## Search over biaxial strain in the (100) plane for a chosen strain normal to the plane of AlInCu2O4 (Imm2)

Which biaxial strain in the (100) plane brings the strain normal to the plane of AlInCu2O4 (Imm2) to 0.88 %, give or take 0.08 %? The answer comes from PBE calculations in VASP. Results are available for -1, -0.5, +0.5 and +1 %, and nowhere in between.

The first run, at +1 %, gives -0.79 %. It is known that a crystal that is stretched in a plane usually gets thinner across it. With the current value too low, the next setting is -0.5 %, and it gives 0.42 %. Following a straight line through the last two points, the target should be reached near -1.07 %. At -1 %, the closest available setting, the result is 0.87 %. The run at -1 % meets the target with 0.87 %. In total, three runs were needed.

For reference, the runs described above appear in the following table in the sequence in which they were performed.

```
strain (%)  normal strain (%)
1                       -0.79
-0.5                     0.42
-1                       0.87
```